Share of As replaced by Bi required for a target mean nearest-neighbour distance in Sr2Pb2As3Cl3 (Cm)

Goal: a mean nearest-neighbour distance of 3.049 Å for Sr2Pb2As3Cl3 (Cm), within 0.008 Å, set by share of As replaced by Bi. All runs are PBE calculations in VASP. Runs are possible only at 0, 33.3, 66.7 and 100 %.

At 33.3 %, the result is 2.902 Å.

The first value was too low. A run at 66.7 %, made to find the direction, gives 2.986 Å.

From a straight line through the last two points, the target lies near 92 %. At 100 %, the nearest setting, the result is 3.052 Å.

This is close enough to 3.049 Å. The search is complete.